Calculations with PBEsol in Quantum ESPRESSO are used to find the share of S replaced by Te at which SrS (rock salt) has a density of 4.358 g/cm³, within 0.060 g/cm³. Runs are available only at the following settings: 0, 25, 50, 75 and 100 %.

The first run, at 25 %, gives 4.084 g/cm³. The value is below the target, and the direction is not yet known. A second run is made at 0 %, giving 3.739 g/cm³. Drawing a straight line through the last two results puts the target near 45 %. The next run uses 50 % and gives 4.395 g/cm³. This value is close enough to the target, and the search stops here.